For ZrHfTiNbO8 (I-4), the density is to be brought to 6.589 g/cm³, within 0.010 g/cm³, by choosing the biaxial strain in the (001) plane. Calculations with SevenNet-l3i5 in SevenNet at different settings settle the question. Calculations are available only at 0, +1.2, +2.4 and +3.6 %, so the answer has to be chosen from among these settings.

Starting at +1.2 %, the result is 6.500 g/cm³.
The result up to now is too low. It is known that stretching a crystal usually lowers its density, so the setting should be changed in that sense, and we therefore try 0 %, obtaining 6.591 g/cm³.
This is within the tolerance, so the search ends here after two runs.
An interpolation between the runs puts exactly 6.589 g/cm³ at roughly +0.03 %.